Among 12 crystals of two elements, one with a maximum zone-centre phonon frequency without LO shift of 320 cm⁻¹, within 20 cm⁻¹, was sought. The maximum zone-centre phonon frequency without LO shift was calculated for one candidate at a time with VASP 6.6.1 at the PBE level. For each candidate, the mean nearest-neighbour distance was determined in earlier calculations. These values are listed in the following table.

\begin{tabular}{lrr}
\hline
candidate & structure & mean nearest-neighbour distance (Å) \\
\hline
Li3La & Cu3Au type & 3.3743 \\
BaAl4 & I4/mmm & 2.8729 \\
WSi2 & I4/mmm & 2.6134 \\
SiO2 & Pbcn & 1.7793 \\
AgW4 & I4/mmm & 2.7218 \\
ZrO2 & P2\_1/c & 2.0952 \\
LiPb & CsCl type & 3.0869 \\
Si7Ge & Pmm2 & 2.3721 \\
MoO3 & ReO3 type & 1.9095 \\
V2N & CdI2 type & 1.9988 \\
ZrO2 & P4\_2/nmc & 2.0797 \\
LuF3 & P-3m1 & 2.2037 \\
\hline
\end{tabular}

The selection is guided by earlier results for crystals of two elements, in which a larger mean nearest-neighbour distance mostly went with a lower maximum zone-centre phonon frequency without LO shift.

The calculations began with MoO3, whose maximum zone-centre phonon frequency without LO shift came out as 517 cm⁻¹. A result above the target was obtained, so Si7Ge was selected, having a larger mean nearest-neighbour distance of 2.3721 Å. The calculation gave 494 cm⁻¹. The value exceeds the target. Accordingly, BaAl4, whose mean nearest-neighbour distance is larger at 2.8729 Å, was calculated next and yielded 329 cm⁻¹. This crystal meets the tolerance and is recorded as the result of the search, which required three runs.